We sought the crystal among 12 crystals that contain hafnium whose maximum zone-centre phonon frequency without LO shift is 760 cm⁻¹, within 20 cm⁻¹. The maximum zone-centre phonon frequency without LO shift was calculated for one candidate at a time with MACE-MPA-0 in MACE.

The table below lists the mean nearest-neighbour distance of each candidate, taken from earlier calculations.

```
candidate   structure  mean nearest-neighbour distance (Å)
HfTaO4           R-3m                               2.1709
HfCo2Cu          P3m1                               2.5207
ZrHfNb2Si8       Imm2                               2.5508
HfPd4Si          Pmmn                               2.5439
HfWN2           P-3m1                               2.2295
ZrHfSi2S8       I-4m2                               2.2128
HfZnSi2O7          C2                               1.7138
ZrHfCoP        P2_1/m                               2.4859
Sr2Hf3PbO9     P4/mmm                               2.2381
HfGeO4         P4/nbm                               1.8731
ZrHfPb2O6        I4/m                               2.2103
Hf2VN3           P2/m                               2.1857
```

Earlier results for crystals that contain hafnium show that those with a larger mean nearest-neighbour distance mostly have a lower maximum zone-centre phonon frequency without LO shift. This trend guides the choice of candidates.

ZrHfNb2Si8 was calculated first and gave a maximum zone-centre phonon frequency without LO shift of 397 cm⁻¹. With the result below the target, we turned to HfTaO4, whose mean nearest-neighbour distance of 2.1709 Å is smaller. It yielded 529 cm⁻¹. Since the value was below the target, we chose a crystal with a smaller mean nearest-neighbour distance. The choice was HfGeO4, at 1.8731 Å, which gave 757 cm⁻¹. After three runs, HfGeO4 gave 757 cm⁻¹, which meets the target of 760 cm⁻¹.